The task is to find, among 9 crystals of space group I-42d, a crystal with a band gap of 5.4 eV to within 0.1 eV. Each candidate is calculated in turn with PBE in VASP.

The mean atomic mass is already known for every candidate and is listed in the table below.

| candidate | mean atomic mass (u) |
|---|---|
| ZnGeSb2 | 95.38 |
| ZnGeAs2 | 71.96 |
| SiGeN2 | 32.18 |
| Ti2SiN4 | 25.69 |
| LiGaS2 | 35.20 |
| ZnGeP2 | 49.99 |
| Si2GeN4 | 26.40 |
| RbPH2O4 | 22.81 |
| AgBS2 | 45.70 |

Earlier results for crystals of space group I-42d show that those with a higher mean atomic mass mostly have a smaller band gap, and this guided the choice of candidates. The first calculation, for Ti2SiN4, yields 1.2 eV. With the result too low, the search moves to RbPH2O4, whose mean atomic mass of 22.81 u is lower, and obtains 5.4 eV. The search thus ends with this crystal as the one that was sought.